This memo reports a search for the thickness of a film with (110) faces at which TiVC2 (P4/mmm) has a mean nearest-neighbour distance of 2.0455 Å, to within 0.0020 Å. All runs use PET-OMAD-S in UPET 0.3.1. Runs are available only at 4.2, 8.4, 12.6 and 16.8 Å.

First, at 12.6 Å: 2.0516 Å. Too high. With only one point the direction is unclear, so 4.2 Å was tried next, giving 2.0148 Å. Between 4.2 Å and 12.6 Å the target is crossed. A run at 8.4 Å gives 2.0453 Å. The result meets the target (2.0455 Å) within tolerance. Search complete.